I ask at which pressure the effective electron mass of Sr2ZrTiO6 (Pmm2) reaches 1.82 mₑ, within 0.04 mₑ, and answer it with WC calculations in SIESTA. The structures used here had been relaxed beforehand with r2SCAN, not with the method of the calculations themselves. For this question I am restricted to runs at 0, 2, 4, 6 and 8 GPa.

The run at 4 GPa comes first and gives 1.29 mₑ. This lies too low, but from one point I cannot tell which way the setting should move. A second run at 0 GPa gives 1.79 mₑ. With this value inside the tolerance, the search is complete after two runs.